We asked at which strain along [100] under uniaxial stress the volume per atom of Ga2In3P5 (I-4m2) reaches 23.576 Å³, to within 0.030 Å³, and answered this with PET-MAD-S 1.6 calculations in UPET 0.3.1. Runs could be performed only at -2.4, -1.2, 0, +1.2 and +2.4 %.

At −1.2 %, the first calculation yields 23.284 Å³. Our value is too low. We know that stretching a crystal usually gives it more volume, so the next setting to try is +1.2 %, and it yields 23.567 Å³. The result falls within the tolerance, which completes the search after two runs.